# A search among crystals of two elements for a wanted band gap

There are 11 crystals of two elements to choose from. The aim is a band gap of 0.49 eV, within 0.04 eV. Candidates are calculated one after the other with optB88-vdW in Quantum ESPRESSO 7.5. Before these calculations, all structures were relaxed with r2SCAN. For every candidate, the mean atomic mass is already known. The table lists it.

```
candidate	structure	mean atomic mass (u)
TaGe	zinc blende	126.8
MoP2	Cmc2_1	52.6
PtW3	Pm-3n	186.7
In3Ru	P4_2/mnm	111.4
InO	I4/mmm	65.4
Si5Ge	P2_1/m	35.5
GePb	zinc blende	139.9
SiGe	Pmma	50.4
BaPb3	R-3m	189.7
AuCl	I4_1/amd	116.2
In2O3	Pbcn	55.5
```

Among crystals of two elements, a higher mean atomic mass mostly goes with a smaller band gap. We use this to guide the search.

1. First, BaPb3 is calculated. Its band gap is 0.00 eV.
2. This is too low. The next candidate should have a lower mean atomic mass. We take GePb, with a mean atomic mass of 139.9 u. It gives 0.00 eV.
3. Too low. We move to a lower mean atomic mass and select In3Ru, with 111.4 u. There the value is 0.22 eV.
4. On a linear estimate, the target corresponds to a mean atomic mass of about 76.4 u. The nearest remaining candidate is InO, with a mean atomic mass of 65.4 u. It yields 0.48 eV.

This crystal meets the requirement, and the search ends.